We determine the share of Ir replaced by Ag for which the Young's modulus of ScIr (CsCl type) comes to 142 GPa, within 9 GPa, by a sequence of calculations with PET-OMAD-S in UPET 0.3.1. At settings other than 0, 33.3, 66.7 and 100 %, no runs could be done.

The search begins at 0 %, where the result is 170 GPa.

At the outermost setting the first result exceeds the target. The remaining candidates all lie on one side of it, so 66.7 % follows, with the result 113 GPa.

Drawing a straight line through the two most recent results gives an estimate of about 33 %. At the nearest available setting, 33.3 %, the value is 123 GPa.

The settings 0 % and 33.3 % are adjacent, and the target of 142 GPa lies between their results, but neither result falls within the tolerance. The closer of the two is 33.3 %, with 123 GPa. Linear interpolation between them reaches the target at about 20 %.